Among 13 crystals that contain aluminium, I looked for one with a formation energy of -1.36 eV/atom to within 0.10 eV/atom. The calculations were done with PBE in GPAW, one candidate at a time.

From earlier calculations, the mean nearest-neighbour distance of each candidate is already known. Here they are:

```
candidate            mean nearest-neighbour distance (Å)
CaHfAl2O6 (R32)                                     1.95
AlPb2BiO6 (Fm-3m)                                   2.14
HfAl2 (cubic Laves)                                 2.80
AlGa5As6 (P31m)                                     2.49
NbMn2Al (Heusler)                                   2.60
Al4AgPd (P4/mmm)                                    2.60
AlInTe2 (R-3m)                                      2.98
TaAlB4 (Pmmm)                                       1.96
TiAl (Pmmm)                                         2.83
AlGaBi2 (P4/mmm)                                    3.25
La2MnAlO6 (P4/mmm)                                  2.08
AlInBi2 (P3m1)                                      2.83
GaAlAs2 (Ima2)                                      2.49
```

Among crystals that contain aluminium, a larger mean nearest-neighbour distance has mostly gone with a higher formation energy in earlier results. That helped decide which candidate to try. I started with AlGaBi2, which gave 0.18 eV/atom. The value is too high, so the next choice was NbMn2Al, whose mean nearest-neighbour distance is smaller at 2.60 Å. It came out at -0.28 eV/atom. The result lies above the target. The next candidate was AlPb2BiO6, with a smaller mean nearest-neighbour distance of 2.14 Å, and it gave -1.36 eV/atom. Since that is close enough to -1.36 eV/atom, this crystal is the one the search was meant to find, and the search ends after three runs.